# Share of Ba replaced by Sr as a handle on the lattice parameter a of Ba3HfTi2O9 (P-3m1)

The goal is a lattice parameter a of 5.6654 Å, within 0.0050 Å, for Ba3HfTi2O9 (P-3m1). The setting to adjust is the share of Ba replaced by Sr, and each run uses PBE in VASP 6.6.1. You may choose from 0, 33.3, 66.7 and 100 %, and no other settings are possible.

We start at 66.7 % and obtain 5.7008 Å. With the result above the target and only one run done, the direction is unclear. A run at 100 % gives 5.6620 Å. With this, the result is within the tolerance and we stop after two runs.